# Finding the strain along [110] under uniaxial stress that gives Ba2ZrTiO6 (P4/mmm) the wanted volume per atom

We want to find the strain along [110] under uniaxial stress at which Ba2ZrTiO6 (P4/mmm) has a volume per atom of 14.051 Å³, give or take 0.020 Å³. To find it, we run rigid-ion Morse in LAMMPS 22 Jul 2025. Runs exist for -1.5, 0, +1.5 and +3 %. Those are the only settings we can pick from.

Our first setting is -1.5 %, and it gives 13.753 Å³. The current value is too low. It is known that stretching a crystal usually gives it more volume. Following that, the next setting is +1.5 %, with a result of 13.954 Å³. If we draw a straight line through the last two runs, it reaches the target at about +2.9 %. The nearest setting we can use is +3 %, and that gives 14.060 Å³. That is within the tolerance, so the search ends here, after three runs.